I looked for the pressure that brings the density of NaLaSn2O6 (Fm-3m) to 6.549 g/cm³, within 0.020 g/cm³, using SevenNet-0+D3(BJ) in SevenNet and trying one setting after another. Runs are possible only at 0, 2.5, 5, 7.5 and 10 GPa, so that is the set of settings to choose from.

My starting point was 0 GPa, and the result there was 6.196 g/cm³. The value so far was too low, and since pressure raises the density, the next setting had to lie on the side that corrects this. I chose 5 GPa, which gave 6.386 g/cm³. From a linear estimate based on the last two runs, the target should lie near 9.3 GPa, so I went to the nearest available setting, 10 GPa, and got 6.553 g/cm³. Since this lies within the tolerance, the search was complete after three runs.